We search for the thickness of a film with (100) faces at which the minimum direct gap of SnO2 (P4_2/mnm) reaches 1.73 eV within 0.02 eV, using PBEsol calculations in VASP. The available settings are limited to 4.8, 7.2, 9.5 and 11.9 Å.

The search begins at 4.8 Å, which gives 1.93 eV. The result at the extreme setting exceeds the target, which leaves settings on a single side. Of these, 7.2 Å is the next to run, and it returns 1.73 eV. This value is within the tolerance, which ends the search.